This search determines the thickness of a film with (010) faces that brings the electron affinity of Zn2CdHgS4 (Cm) to 4.05 eV, within 0.02 eV. Calculations use PBEsol and are performed in GPAW. Runs are available only at the following settings: 3.9, 5.9, 7.9 and 9.9 Å.

Starting at 7.9 Å, the result is 4.22 eV.

Result too high. To establish the direction, the next run is at 3.9 Å: 3.77 eV.

Bracket: 3.9 Å to 7.9 Å. Next setting: 5.9 Å. Result: 4.04 eV.

The search is terminated: the tolerance is satisfied after three runs.